**Finding a target band gap among crystals that contain lithium**

We search 12 crystals that contain lithium for a band gap of 1.0 eV, within 0.2 eV. Each candidate is calculated in turn with G0W0@r2SCAN in VASP 6.6.1. These calculations start from structures relaxed beforehand with PBEsol.

The table below gives the known mean atomic mass of each candidate.

| candidate | mean atomic mass (u) |
|---|---|
| LiTaO3 (R3c) | 47.2 |
| LiMgAs (half-Heusler) | 35.4 |
| Li2Mg2BiAs (P-4m2) | 57.7 |
| LiTaS3 (R3c) | 56.8 |
| Li3AlGa2O6 (P-31m) | 23.6 |
| LiTaSe3 (R3c) | 85.0 |
| Li4Mg4BiAs3 (P-43m) | 46.6 |
| NaLi3O4 (C2/m) | 13.5 |
| Na7LiO8 (C2/m) | 18.5 |
| LiHS (Pmc2_1) | 13.3 |
| NaLiO2 (Cmcm) | 15.5 |
| Li2In2Te3S (C2) | 82.3 |

The choice follows a trend seen in earlier results for crystals that contain lithium. Those with a higher mean atomic mass mostly have a smaller band gap.

LiTaS3 is calculated first. It gives 1.3 eV.

The result is too high. We turn to a higher mean atomic mass and choose Li2Mg2BiAs (57.7 u). It yields 1.4 eV.

The calculation for Li2Mg2BiAs moved away from the target. So the rule based on the mean atomic mass does not always hold. The search proceeds. Since the result is too high, Li2In2Te3S comes next. Its mean atomic mass of 82.3 u is higher. The calculation gives 2.6 eV.

The result for Li2In2Te3S moved away from the target. This goes against the rule of thumb. So the mean atomic mass is not all that counts. The search goes on. Since the result is too high, LiTaSe3 comes next. Its mean atomic mass of 85.0 u is higher. The calculation gives 1.1 eV.

The crystal matches the target within the tolerance. The search ends.